The aim is to find the biaxial strain in the (111) plane at which WO3 (ReO3 type) has a density of 7.03 g/cm³, to within 0.01 g/cm³. Calculations were carried out with PBE in CP2K. Calculations are available only at -1.6, -0.8, 0, +0.8 and +1.6 %.

A first calculation at 0 % gives a value of 6.97 g/cm³. The result up to this point is too low. Given that stretching a crystal usually lowers its density, the setting −1.6 % is taken next, and it gives 7.07 g/cm³. The last two runs, joined by a straight line, point to approximately −0.96 %. At −0.8 %, the closest available setting, the value is 7.02 g/cm³. The tolerance is satisfied with this run, which concludes the search after three runs.

The runs described above are listed below in the order in which they were carried out.

| strain (%) | density (g/cm³) |
|---|---|
| 0 | 6.97 |
| −1.6 | 7.07 |
| −0.8 | 7.02 |